Finding a crystal with the wanted Debye temperature among crystals that contain lead

Which of 15 crystals that contain lead has a Debye temperature of 696 K, within 8 K? We calculate the Debye temperature one candidate at a time with PET-MAD-S 1.6 in UPET.

The following table gives the mean atomic mass, known in advance, for each candidate.

| candidate | structure | mean atomic mass (u) |
|---|---|---|
| Pb4CI4 | I4/mmm | 149.8 |
| WMoPb2O8 | I-4 | 68.5 |
| Pb5Te4S | I4/mmm | 157.8 |
| Nb6InPb | Pm-3 | 109.9 |
| CdPbP2 | R3m | 95.4 |
| BaPtPb | P2_13 | 179.9 |
| Mg3Pb5SeS7 | R3m | 88.3 |
| Y3Ag3SiPb2 | P-62m | 114.8 |
| SnPb5TeSe5 | P3m1 | 139.8 |
| CsPbF3 | cubic perovskite | 79.4 |
| La3PbC | Pm-3m | 127.2 |
| Si3PbC4 | Pmm2 | 42.4 |
| VInPb2O6 | P4/mmm | 67.6 |
| WPbO4 | I4_1/amd | 75.8 |
| CsPbBr3 | cubic perovskite | 116.0 |

Among crystals that contain lead, a higher mean atomic mass mostly goes with a lower Debye temperature, according to earlier results. This guides which candidate we try.

Our first calculation, for WPbO4, yields 200 K. Since the value is too low, we try Si3PbC4, which has a lower mean atomic mass (42.4 u). It gives 691 K. This crystal matches the target of 696 K, and the search ends.